We look for the biaxial strain in the (001) plane at which ScAlN2 (P4/mmm) has an in-plane stress of -12.933 GPa, within 1.000 GPa. The runs use PBEsol in VASP. Runs can be carried out at -2.4, -1.2, +1.2 and +2.4 % and at no other setting.

A first calculation at +1.2 % returns 5.150 GPa. With the value too high, the next setting is chosen on the side indicated by physics: more stretching needs more tensile stress. This gives -1.2 %, with the result -6.032 GPa. A straight line through the last two runs reaches the target at about -2.7 %. The nearest available setting is -2.4 %, which gives -13.077 GPa. The tolerance is met, so no further run is needed.